### The strain along [0001] under uniaxial stress at which GeTe (R3m) reaches a target minimum direct gap

For GeTe (R3m), we search for the strain along [0001] under uniaxial stress that gives a minimum direct gap of 1.20 eV, within 0.01 eV, using TASK as implemented in GPAW 26.7.0. All crystal structures are relaxed beforehand with r2SCAN. We compute this quantity only at 0, +1.2, +2.4 and +3.6 %.

At +3.6 %, the calculation yields 1.22 eV. The search starts at one end of the range, where the value turns out too high. The remaining settings all lie on one side, and the run with +2.4 % returns 1.20 eV. The result meets the tolerance, and no further runs are needed.